## Reaching a set volume per atom in Ca4ZnO5 (I4/mmm) by changing the strain along [001] under uniaxial stress

For Ca4ZnO5 (I4/mmm), which strain along [001] under uniaxial stress brings the volume per atom to 13.503 Å³, within 0.008 Å³? We calculate it with PET-OMat-S, using UPET 0.3.1. The available runs are at -0.8, 0, +0.8 and +1.6 % only.

At 0 % the result is 13.455 Å³. We are too low at the moment. We know that stretching a crystal usually gives it more volume. That points to +0.8 %, which gives 13.507 Å³. That is inside the tolerance. No further runs are needed. An interpolation between the runs puts the exact target, 13.503 Å³, near +0.738 %.